### Ta2InSnS4 (P-6m2): setting the transverse strain by means of the strain along [0001] under uniaxial stress

A search was made for the strain along [0001] under uniaxial stress at which the transverse strain of Ta2InSnS4 (P-6m2) equals -0.07 % to within 0.01 %, using PBEsol as implemented in VASP. Calculations are available only at -1.5, -0.75, +0.75 and +1.5 %, so the search is confined to these settings.

At -0.75 %, the initial run yields 0.07 %.

Because a crystal that is stretched in one direction usually shrinks across it, a result that is too high points to the side of the range where +0.75 % lies, and the run at that setting gave -0.07 %.

This is close enough to the target of -0.07 %, and the search ended after two runs.